Search over strain along [001] under uniaxial stress for a target uniaxial stress of ZrMoSi4 (P2)

We search for the strain along [001] under uniaxial stress that brings the uniaxial stress of ZrMoSi4 (P2) to −2.25 GPa ± 0.40 GPa, using PBE in Quantum ESPRESSO 7.5. Only -1.6, -0.8, +0.8 and +1.6 % can be used as settings for the runs.

The first run, at +1.6 %, gives 3.72 GPa. The current value is too high. It is known that more stretching needs more tensile stress. Accordingly, −0.8 % comes next and yields −2.04 GPa. With the result this close to −2.25 GPa, within the tolerance, no further runs are needed. The search took two runs.